Search over pressure for a target band gap in LaNb2AgO7 (I-4m2)

Using the unnamed code with PBEsol, we look for the pressure at which the band gap of LaNb2AgO7 (I-4m2) comes to 0.239 eV, to within 0.030 eV. Sampling is restricted to 0, 2.5, 5, 7.5 and 10 GPa, with nothing in between.

A first calculation at 0 GPa returns 0.885 eV. Starting from an extreme setting gave a value that was too high. That leaves settings on one side only, and 5 GPa comes next, with a result of 0.539 eV. A straight line through the last two runs reaches the target at about 9.3 GPa. The nearest available setting, 10 GPa, gives 0.252 eV. This falls within the tolerance, so the search for 0.239 eV ends with three runs.

Each run named in the text is listed here, earliest first.

| pressure (GPa) | band gap (eV) |
|---|---|
| 0 | 0.885 |
| 5 | 0.539 |
| 10 | 0.252 |